So here's the problem: for WSe3 (P4/mbm), what biaxial strain in the (001) plane gives a strain normal to the plane of 0.3 %, to within 0.1 %? We'll work it out with PBE+D3(BJ) calculations in VASP. The set of possible runs is limited to -1.5, -0.75, +0.75 and +1.5 %.

Starting at +0.75 %, the result is -0.3 %. The current value is too low. It is known that a crystal that is stretched in a plane usually gets thinner across it. Following that, the next setting is -0.75 %, with a result of 0.3 %. That meets the target of 0.3 % within the tolerance. The search took two runs in total.